The aim here is to find the biaxial strain in the (100) plane for which Mo4Te7Se (Cm) has a minimum direct gap of 0.81 eV, to within 0.01 eV. Calculations were carried out with VASP at the rev-vdW-DF2 level. Runs are available at -3.6, -2.4, -1.2 and 0 % and at no other settings.

A calculation at -1.2 % gives a value of 0.85 eV. This is too high, and since a single run does not indicate which direction to take, a second run was performed at -3.6 %. It gives 0.75 eV.

A straight line through the last two runs reaches the target at about -2.2 %. The nearest available setting is -2.4 %, which gives 0.80 eV. The search therefore ends at -2.4 %, with 0.80 eV, after three runs.